The question here is at which pressure the lattice parameter c of Si (R-3) reaches 5.4885 Å, to within 0.0090 Å. We answer it with PBE calculations in GPAW. Only a fixed set of settings is available for the runs, namely 0, 2.5, 5 and 7.5 GPa.

Our first calculation is at 0 GPa. The result is 5.6690 Å.
The result so far is too high. Since pressure usually shortens the lattice parameters, the next setting should lie on the side that corrects this, so we ran 5 GPa, which gave 5.5410 Å.
A straight line through the last two runs reaches the target at about 7.1 GPa. The nearest available setting is 7.5 GPa, which gives 5.4895 Å.
This meets the target within the tolerance, and the search stops here. All together, three runs were made.

The table below lists every run described above, in the order in which it was made.

| pressure (GPa) | c (Å) |
|---|---|
| 0 | 5.6690 |
| 5 | 5.5410 |
| 7.5 | 5.4895 |